The aim here is to identify, among 13 crystals of space group Pm, a crystal whose Debye temperature equals 578.36 K within 10.00 K. Candidates are calculated one after another with PET-OMat-S in UPET.

The candidates, together with their volumes per atom from earlier calculations, are listed below.

| candidate | volume per atom (Å³) |
|---|---|
| TaNbN2 | 11.7 |
| HfTi2WSi4 | 15.2 |
| Mn3CoB4 | 8.2 |
| Hf5WMo2N8 | 11.2 |
| ZrHfSn2O8 | 19.1 |
| Mg3ZnTe2SeS | 28.4 |
| NiCu2Ag2PdSn2 | 16.1 |
| Hf3IrSi4 | 16.3 |
| TaNb2PdSi4 | 15.6 |
| Ti3NiPd4Si8 | 14.6 |
| Al4SeS3 | 24.5 |
| Hf3Ni4Si | 15.0 |
| Co2Ni2SiGe3 | 13.1 |

In earlier results for crystals of space group Pm, the volume per atom and the Debye temperature mostly move in opposite directions, those with a larger volume per atom having a lower Debye temperature. This serves as a guide to the choice.

1. NiCu2Ag2PdSn2 is calculated first and gives 218.66 K.
2. To raise the result, the search moves to a smaller volume per atom, selecting Mn3CoB4 (8.2 Å³). The value obtained is 792.00 K.
3. Drawing a straight line through the two most recent results, the target corresponds to a volume per atom of approximately 11.1 Å³. The closest remaining candidate is Hf5WMo2N8, at 11.2 Å³, which gives 568.51 K.

This crystal is therefore the one sought, and the search ends.